### Searching over the pressure for a target mean nearest-neighbour distance in HfZn2SnO6 (R3)

We look for the pressure that brings the mean nearest-neighbour distance of HfZn2SnO6 (R3) to 1.9706 Å, with a tolerance of 0.0010 Å, using MACE-MPA-0+D3(BJ) calculations in MACE 0.3.16. Calculations can only be run at the following settings: 0, 4, 8 and 16 GPa.

We start at 0 GPa, which gives 1.9994 Å. The current value is too high, and pressure usually brings the atoms closer together. This points towards 4 GPa, where the result is 1.9962 Å. That moved the value the right way, though not far enough. Going further, to 8 GPa, gives 1.9880 Å. A straight line through the last two runs reaches the target at about 16.5 GPa. The nearest available setting is 16 GPa, which gives 1.9701 Å. The target of 1.9706 Å is met within the tolerance, and the search ends here.

The runs discussed so far are summarised below, in the order in which they were performed.

```
pressure (GPa)	mean nearest-neighbour distance (Å)
0	1.9994
4	1.9962
8	1.9880
16	1.9701
```